# Search among crystals that contain germanium for a crystal with a given density

Among 11 crystals that contain germanium, a crystal with a density of 6.485 g/cm³, within 0.300 g/cm³, was sought. Candidates were calculated one after another using PBE in VASP. The candidates and their known mean atomic mass were as follows.

```
candidate            mean atomic mass (u)
Si6Ge2Sn3C (Cm)                     56.83
Hf3Co3Si2Ge (P-62m)                 93.45
Ge6SnPb5 (P-4m2)                   132.54
K2Au8Ge3Sn (Fmm2)                  142.18
CrMoSiGe (P2_1)                     62.17
LaTaGe2O8 (I-4m2)                   49.43
Mg4SiGeO8 (P3m1)                    23.28
SiGeAs8C4 (P-43m)                   53.44
GeC7 (P-43m)                        19.59
HfSiGe4N8 (C2/m)                    43.51
TiRuGe2O8 (Imm2)                    35.18
```

Candidates were picked using a trend seen in earlier results for crystals that contain germanium, where those with a higher mean atomic mass mostly showed a higher density. TiRuGe2O8 was calculated first and gave 5.663 g/cm³. The result was below the target, so the next candidate had a higher mean atomic mass. This was LaTaGe2O8 (49.43 u), which gave 6.246 g/cm³. Its result lay close enough to the target of 6.485 g/cm³, so this was the crystal that was looked for.